# Which of the crystals of space group P4/nmm has the wanted Debye temperature

The task is to find, among 12 crystals of space group P4/nmm, one with a Debye temperature of 572 K ± 20 K. Candidates are calculated one by one with PET-OMat-S in UPET. Earlier calculations provide the mean nearest-neighbour distance of every candidate. The table shows them.

```
candidate   mean nearest-neighbour distance (Å)
GdNiSi                                   2.5696
LaZn2GaAs                                2.6846
AgPb                                     3.0109
ZrTiAl6                                  2.7900
ThBi2                                    3.2763
ScHfSn                                   3.0092
ThAs2                                    2.9541
ThSb2                                    3.1895
ThPt2Ge2                                 2.6609
HfCoNiSi2                                2.3743
Ag2AuPdSn2                               2.8021
NbMoN                                    2.1740
```

Earlier results on crystals of space group P4/nmm give a trend. Where the mean nearest-neighbour distance is larger, the Debye temperature is mostly lower. The choice of candidate follows it. First comes ScHfSn, with a Debye temperature of 236 K. This is below the target. A candidate with a smaller mean nearest-neighbour distance is needed, and HfCoNiSi2 (2.3743 Å) is chosen. It gives 434 K. Since this falls short of the target, the search moves to a smaller mean nearest-neighbour distance. NbMoN has 2.1740 Å and gives 568 K. This crystal meets the target of 572 K. The search stops here.